**Tuning the density of TiMo3CN3 (P3m1) by biaxial strain in the (0001) plane**

Runs with r2SCAN in VASP 6.6.1 are used to find the biaxial strain in the (0001) plane at which TiMo3CN3 (P3m1) reaches a density of 8.260 g/cm³. A deviation of up to 0.020 g/cm³ is accepted. The settings available for runs are -1.6, -0.8, 0, +0.8 and +1.6 %, and no others.

We start at 0 %. The result is 8.059 g/cm³. So far the result is too low. Since stretching a crystal usually lowers its density, the next run uses -0.8 %. The result is 8.159 g/cm³.

The last two runs, joined by a straight line, hit the target near -1.61 %. The closest available setting is -1.6 %, which gives 8.261 g/cm³. The tolerance is met, so the search ends. It took three runs in total.